To determine which of 13 crystals of space group P6_3/mmc that contain aluminium has a density of 4.655 g/cm³ (tolerance 0.400 g/cm³), successive MACE-MPA-0 calculations were performed in MACE, one candidate at a time.

Below, the candidates are listed together with their previously known mean atomic mass.

```
candidate  mean atomic mass (u)
Nb2AlC                     56.2
YAlOs3Si                  119.1
Hf4AlN3                    97.9
LiAlO2                     16.5
Al                         27.0
GdAlHg                    128.3
AlW4C3                     99.8
AlSn                       72.8
Ta3Al3C5                   62.2
V4AlC3                     33.3
Nb4AlC3                    54.3
La3Al                     110.9
ZrAl2                      48.4
```

Among crystals of space group P6_3/mmc that contain aluminium, earlier results show that a higher mean atomic mass generally goes with a higher density. This trend guided the choice of candidates.

1. The first candidate, La3Al, gave a density of 6.015 g/cm³.
2. Since the value was too high, Hf4AlN3 was calculated next, its mean atomic mass of 97.9 u being lower. The result was 11.915 g/cm³.
3. Contrary to the rule of thumb, the value for Hf4AlN3 lies further from the target, so the mean atomic mass is not all that matters. The search was continued. With the result above the target, the search moved to Al, whose mean atomic mass is lower at 27.0 u, and obtained 2.721 g/cm³.
4. Joining the last two results by a straight line gives a mean atomic mass of approximately 41.9 u for the target. The candidate nearest to this, ZrAl2 (48.4 u), returned 4.542 g/cm³.

This crystal thus satisfies the target of 4.655 g/cm³ and concludes the search.